At which biaxial strain in its plane does the mean nearest-neighbour distance of MoSe2 (single layer) reach 2.566 Å, within 0.001 Å? This is answered with PBE calculations in VASP. Only the following settings can be run: -1.5, 0, +1.5 and +3 %.

The first run, at 0 %, gives 2.550 Å.

So far the result is too low. From physics we know that stretching a crystal usually moves its atoms apart. Following that, the next run is at +1.5 %, which gives 2.558 Å.

Drawing a straight line through the last two points puts the target near +3.0 %. We run at +3 %, the closest setting, and get 2.566 Å.

That is close enough to the target 2.566 Å, and the search ends after three runs.